This search targets a minimum direct gap of 0.913 eV, within 0.050 eV, among 9 crystals of space group I-4 that contain selenium. Each candidate is calculated separately with r2SCAN in VASP 6.6.1. These calculations start from structures relaxed with PBEsol.

The following table gives the known mean atomic mass of every candidate.

```
candidate   mean atomic mass (u)
ZnCu2GeSe4                 72.62
Al2CuAgSe4                 67.66
Zr2HfSnSe8                 92.62
AlInCu2Se4                 73.10
ZrSnSe4                    87.64
In2CdSe4                   93.99
BPSe4                      59.61
LiLaW2Se8                  95.44
Al2CdSe4                   68.89
```

The choice of the next candidate follows a trend seen in earlier results for crystals of space group I-4 that contain selenium: a higher mean atomic mass mostly accompanies a smaller minimum direct gap.

1. Starting with ZrSnSe4, we obtain a minimum direct gap of 1.390 eV.
2. To lower the result, the search moves to a higher mean atomic mass with LiLaW2Se8 (95.44 u), which gives 0.587 eV.
3. A straight line through the last two results puts the target at a mean atomic mass of about 92.27 u. Of the remaining candidates, Zr2HfSnSe8 comes nearest (92.62 u) and gives 0.945 eV.

The search concludes with this crystal, which matches the target.